**Screening crystals of space group Pmn2_1 that contain oxygen by band gap**

Target: a band gap of 1.647 eV, within 0.100 eV. The candidates are 12 crystals of space group Pmn2_1 that contain oxygen. Their band gap is calculated one by one with PBEsol in GPAW.

Earlier calculations supply the formation energy. The table gives it for every candidate.

\begin{tabular}{lr}
\hline
candidate & formation energy (eV/atom) \\
\hline
SiPbO4 & -1.62 \\
MoSnO4 & -1.77 \\
TiTaO4 & -2.90 \\
WSnO5 & -1.84 \\
LaNbO4 & -2.99 \\
NbTeO & -1.32 \\
CdCu2SiO4 & -1.35 \\
HfSiO4 & -2.96 \\
VSO & -1.50 \\
Cu2HgSiO4 & -1.19 \\
NbAlO4 & -2.71 \\
TiSnO4 & -2.41 \\
\hline
\end{tabular}

Among crystals of space group Pmn2_1 that contain oxygen, a higher formation energy mostly goes with a smaller band gap. Earlier results show this. The choice of candidate follows from it.

1. The first candidate is NbTeO. Its band gap comes out at 0.000 eV.
2. The value falls short. A lower formation energy should help. TiSnO4 has -2.41 eV/atom and gives 1.837 eV.
3. The result is too high. Next comes WSnO5, with a higher formation energy of -1.84 eV/atom. Its value is 0.739 eV.

The search ends without a match. The results so far and the search rule put the wanted formation energy between -2.41 eV/atom and -1.84 eV/atom. No untried candidate falls in that range. The closest result came from TiSnO4, at 1.837 eV. The search took three runs.